At which pressure does the mean nearest-neighbour distance of GePbP2 (R3m) reach 2.4120 Å, within 0.0020 Å? We answer this with a series of rev-vdW-DF2 calculations in VASP 6.6.1. Because the runs could be performed only at 0, 1.5, 3 and 6 GPa, the search for the wanted value is restricted to these settings.

The first run, at 0 GPa, gives 2.4252 Å.
The value so far was too high. Because pressure usually brings the atoms closer together, the next run used 3 GPa, which gave 2.4009 Å.
From the last two runs, a linear estimate puts the target at roughly 1.6 GPa. At 1.5 GPa, the closest setting available, the result is 2.4125 Å.
This lies within the tolerance, so the search ends here.